The question was at which biaxial strain in the (001) plane the in-plane stress of HfTi2SiO8 (C2/m) comes to −3.54 GPa, within 0.70 GPa. I answered it by calculations with MACE-MPA-0 in MACE. Runs are possible only at the following settings: -2, -1, +1 and +2 %.

At +2 %, the first calculation gave 6.82 GPa.

It is known that more stretching needs more tensile stress. As the value was too high, the next run used −1 %, and the result was −3.45 GPa. As this is within the tolerance, no further runs were needed. The search took two runs in total.